I wanted to find which of 11 crystals of space group P4/mmm has a density of 3.460 g/cm³, within 0.200 g/cm³, calculating the density for one candidate at a time with PBE in VASP.

The table below lists the mean atomic mass of each candidate, which was already known.

```json
[
  {"candidate": "Na7Ta", "mean atomic mass (u)": 42.7},
  {"candidate": "SrCdCl4", "mean atomic mass (u)": 57.0},
  {"candidate": "ZnBe2Se3", "mean atomic mass (u)": 53.4},
  {"candidate": "LuIn2BrO2", "mean atomic mass (u)": 86.1},
  {"candidate": "LaScF2", "mean atomic mass (u)": 55.5},
  {"candidate": "TaPb", "mean atomic mass (u)": 194.1},
  {"candidate": "KAs2", "mean atomic mass (u)": 63.0},
  {"candidate": "Sn3TeO2", "mean atomic mass (u)": 86.0},
  {"candidate": "Cd2BiO2", "mean atomic mass (u)": 93.2},
  {"candidate": "Mg5ZnO6", "mean atomic mass (u)": 23.6},
  {"candidate": "HgPbH3", "mean atomic mass (u)": 82.2}
]
```

For crystals of space group P4/mmm, earlier results show that a higher mean atomic mass mostly goes with a higher density, and I choose the next candidate on that basis.

Starting candidate: LaScF2, result 2.856 g/cm³. Since the value falls short of the target, I took KAs2, whose mean atomic mass is higher at 63.0 u. The result was 3.720 g/cm³. The result is above the target. Next came SrCdCl4, with a lower mean atomic mass of 57.0 u, which gave 3.570 g/cm³. This crystal is the one I was looking for.